Which of 9 films with (10-10) faces has a maximum atomic spin moment of 0.9 μB, within 0.1 μB? We calculate the maximum atomic spin moment one candidate at a time with PBEsol in VASP 6.6.1.

From earlier calculations we already know the density of states near the Fermi level of each candidate:

```json
[
  {"candidate": "V3P2S(10-10)", "crystal structure": "–", "film": "8 Å, S at the surface", "DOS within 0.2 eV of the Fermi level (states/eV per atom)": 0.984},
  {"candidate": "CoNi2O3(10-10)", "crystal structure": "P-3m1", "film": "5.0 Å", "DOS within 0.2 eV of the Fermi level (states/eV per atom)": 1.051},
  {"candidate": "FeNi(10-10)", "crystal structure": "R-3m", "film": "3.6 Å", "DOS within 0.2 eV of the Fermi level (states/eV per atom)": 1.196},
  {"candidate": "MnInCu4(10-10)", "crystal structure": "P6_3mc", "film": "12.7 Å", "DOS within 0.2 eV of the Fermi level (states/eV per atom)": 0.410},
  {"candidate": "CoPdSn2(10-10)", "crystal structure": "P-3m1", "film": "3.4 Å", "DOS within 0.2 eV of the Fermi level (states/eV per atom)": 1.203},
  {"candidate": "CrFeSb2(10-10)", "crystal structure": "P-3m1", "film": "10.2 Å", "DOS within 0.2 eV of the Fermi level (states/eV per atom)": 0.926},
  {"candidate": "CrPdSiSb(10-10)", "crystal structure": "–", "film": "7 Å, Si at the surface", "DOS within 0.2 eV of the Fermi level (states/eV per atom)": 0.625},
  {"candidate": "MnCrTe2(10-10)", "crystal structure": "P-3m1", "film": "7.1 Å", "DOS within 0.2 eV of the Fermi level (states/eV per atom)": 0.615},
  {"candidate": "Ga2Fe5Ge3(10-10)", "crystal structure": "–", "film": "7 Å, Ga at the surface", "DOS within 0.2 eV of the Fermi level (states/eV per atom)": 0.777}
]
```

For films with (10-10) faces, earlier results suggest a simple guide: a higher density of states near the Fermi level usually comes with a smaller maximum atomic spin moment.

The first candidate is CoNi2O3(10-10), with a maximum atomic spin moment of 1.1 μB.

That is too high, so the next candidate should have a higher density of states near the Fermi level: FeNi(10-10), with 1.196 states/eV per atom. It gives 2.8 μB.

The result for FeNi(10-10) moved away from the target, against the rule of thumb, so the density of states near the Fermi level is not all that counts. The search goes on. We need to come down, so we try a higher density of states near the Fermi level: CoPdSn2(10-10) at 1.203 states/eV per atom, which gives 1.0 μB.

This is close enough, so the search ends with this crystal after three runs.